The task is to find, among 11 crystals that contain antimony, a crystal whose mean nearest-neighbour distance is 2.71 Å to within 0.01 Å. Candidates are computed one by one with MACE-MPA-0 in MACE.

The mean atomic mass is already known for every candidate and is listed below.

| candidate | structure | mean atomic mass (u) |
|---|---|---|
| Ga3Sb2P | Imm2 | 80.61 |
| Al2GaInSbAs3 | Cm | 73.13 |
| AlGa2InSb3As | Cm | 90.18 |
| AlGa5Sb6 | P3m1 | 92.18 |
| Ta2SbAsO8 | Pnn2 | 57.21 |
| AlGa3GeSb2Te | Cm | 84.99 |
| Al2SbAs | R3m | 62.66 |
| AlGa2SbAs2 | Imm2 | 73.01 |
| Ga4SbAsP2 | Cm | 67.19 |
| In3SbP2 | I-4m2 | 88.03 |
| AlIn2Sb3 | P-3m1 | 103.65 |

In earlier results for crystals that contain antimony, candidates with a higher mean atomic mass have mostly had a larger mean nearest-neighbour distance, which points the search in a useful direction.

1. The first candidate is Al2GaInSbAs3, with a mean nearest-neighbour distance of 2.52 Å.
2. The result lies below the target. We therefore move to In3SbP2, with a higher mean atomic mass of 88.03 u, and obtain 2.65 Å.
3. Fitting a straight line to the last two results gives a mean atomic mass of about 94.91 u for the target. The best match left is AlGa5Sb6, with 92.18 u, and it gives 2.68 Å.
4. Since this falls short, we choose a candidate with a higher mean atomic mass, namely AlIn2Sb3 (103.65 u). Its result is 2.96 Å.

It is worth recording where this search finishes. The bounds on the mean atomic mass are 92.18 u and 103.65 u, fixed by the results so far and by the guiding rule, and no untried crystal falls between them. The best we managed was 2.68 Å, for AlGa5Sb6, after four runs in total.